## Density as a selection criterion for crystals that contain oxygen

A crystal is sought among 14 crystals that contain oxygen whose density lies within 0.200 g/cm³ of 4.513 g/cm³. The candidates are calculated in turn with PBEsol, run in GPAW.

The mean atomic mass of each candidate is already known and listed below.

| candidate | mean atomic mass (u) |
|---|---|
| GeO2 (Pccn) | 34.9 |
| Ca2TaBiO6 (Fm-3m) | 56.6 |
| TiNbSn2O6 (P4/mmm) | 47.4 |
| MnWO4 (P2/c) | 50.5 |
| CaNbO3 (R-3c) | 36.2 |
| SrRuO3 (cubic perovskite) | 47.3 |
| HfNbPb2O6 (Fm-3m) | 78.2 |
| BaTi2PbO6 (Pmc2_1) | 53.6 |
| CdGe2SnO7 (C2) | 44.4 |
| ZrTiO4 (C2/m) | 33.8 |
| Co2TeO (P3m1) | 65.4 |
| ScBiO3 (R3m) | 60.4 |
| Sc2Ge2O7 (C2/m) | 31.6 |
| ZrSiO4 (P321) | 30.6 |

Among crystals that contain oxygen, earlier results show a common trend: the higher the mean atomic mass, the higher the density, in most cases. This trend directs the search.

1. First, ZrSiO4 is calculated, with a density of 2.476 g/cm³.
2. The last value is too low. Choosing a higher mean atomic mass leads to SrRuO3, with a mean atomic mass of 47.3 u, which gives 6.593 g/cm³.
3. A linear estimate places the target near a mean atomic mass of 38.9 u. The next candidate is CaNbO3 (36.2 u), the closest of those remaining, with a result of 4.940 g/cm³.
4. The last two points, taken on a straight line, give about 33.3 u as the mean atomic mass for the target. The nearest remaining crystal is ZrTiO4, at 33.8 u, and it yields 4.394 g/cm³.

This matches the target of 4.513 g/cm³ within the tolerance. The crystal sought has been found.